### Search over biaxial strain in the (001) plane for a target density in Ta2OsMo (Heusler)

The aim is to find the biaxial strain in the (001) plane for which Ta2OsMo (Heusler) has a density of 16.39 g/cm³, with a tolerance of 0.02 g/cm³. Each run is a calculation with SevenNet-l3i5 in SevenNet 0.13.0. Keep in mind that runs exist for -1.5, 0, +1.5 and +3 % only.

We start at 0 %, which gives 16.33 g/cm³.

At this point the result is too low. It is known that stretching a crystal usually lowers its density. The search therefore continues with -1.5 %, and the value becomes 16.43 g/cm³.

No setting reaches the target. The neighbouring settings -1.5 % and 0 % give results on either side of 16.39 g/cm³, but neither is within the tolerance. The closer one is -1.5 %, with 16.43 g/cm³. A straight line between the two results reaches 16.39 g/cm³ at about -0.9 %.